The search covers 15 crystals of space group R3m that contain nitrogen. Its aim is an elastic constant C33 of 300 GPa, within 10 GPa. Each step is one calculation with PET-OMat-S in UPET 0.3.1.

Earlier calculations provide the formation energy for all candidates. The table gives them.

| candidate | formation energy (eV/atom) |
|---|---|
| VInAsN | −0.2008 |
| Y4GaN5 | −1.2422 |
| AlGa4Sb3N2 | 0.1866 |
| Sc2AlGa2N5 | −0.9987 |
| Zr3CN | −1.1465 |
| Ga4Sb2PN | 0.0266 |
| Ga7P5N2 | −0.2677 |
| Al3Ga4N7 | −0.9090 |
| ZnSiN2 | −0.5317 |
| ZrHfN2 | −1.5045 |
| Y3Sc3AlN7 | −1.6878 |
| ZrHf3CN3 | −1.6307 |
| Y3Sc3InN7 | −1.5340 |
| In4AsP2N | −0.0329 |
| Y3Sc3GaN7 | −1.5553 |

The choice of candidate follows a rule for crystals of space group R3m that contain nitrogen. In earlier results, a higher formation energy mostly came with a lower elastic constant C33. The calculation for Y3Sc3InN7 comes first. Its elastic constant C33 is 335 GPa. The value is too high. The search moves to a higher formation energy. For Y4GaN5, with −1.2422 eV/atom, the result is 201 GPa. The linear estimate from the last two results is a formation energy of roughly −1.4578 eV/atom. ZrHfN2, with −1.5045 eV/atom, is the closest of those left, and its result is 301 GPa. This result meets the target of 300 GPa. The search ends with this crystal.